Which of 11 crystals of three elements has a minimum direct gap of 2.20 eV, within 0.10 eV? Candidates were calculated one after another with PBE in GPAW. Already known for all candidates, the mean atomic mass is shown below.

```json
[
  {"candidate": "MgZn2Te3 (Pmm2)", "mean atomic mass (u)": 90},
  {"candidate": "ZnWO4 (P2/c)", "mean atomic mass (u)": 52},
  {"candidate": "LiTeH (Pmc2_1)", "mean atomic mass (u)": 45},
  {"candidate": "HfSn3O8 (P-4m2)", "mean atomic mass (u)": 55},
  {"candidate": "KMgF3 (cubic perovskite)", "mean atomic mass (u)": 24},
  {"candidate": "K6AsP (P-6m2)", "mean atomic mass (u)": 43},
  {"candidate": "Si5GeSn2 (Cmm2)", "mean atomic mass (u)": 56},
  {"candidate": "ZnCd2Se3 (I-4m2)", "mean atomic mass (u)": 88},
  {"candidate": "Ca3NF3 (Pm-3m)", "mean atomic mass (u)": 27},
  {"candidate": "KBiO2 (C2/c)", "mean atomic mass (u)": 70},
  {"candidate": "Mg2PBr (P3m1)", "mean atomic mass (u)": 40}
]
```

Guided by earlier results for crystals of three elements, candidates were chosen on the basis that a higher mean atomic mass mostly goes with a smaller minimum direct gap among them.

We began with KBiO2, whose minimum direct gap comes out as 1.86 eV. Being too low, the value calls for a lower mean atomic mass. For Si5GeSn2, with 56 u, the result is 0.25 eV. Contrary to expectation, Si5GeSn2 brought the result further away. Other factors besides the mean atomic mass play a role, and the search goes on. Next, Mg2PBr was chosen for its lower mean atomic mass of 40 u, since the previous value was too low. It yields 1.86 eV. Next, Ca3NF3 was chosen for its lower mean atomic mass of 27 u, since the previous value was too low. It yields 2.16 eV. This crystal is therefore the one sought, and the search ended after four runs.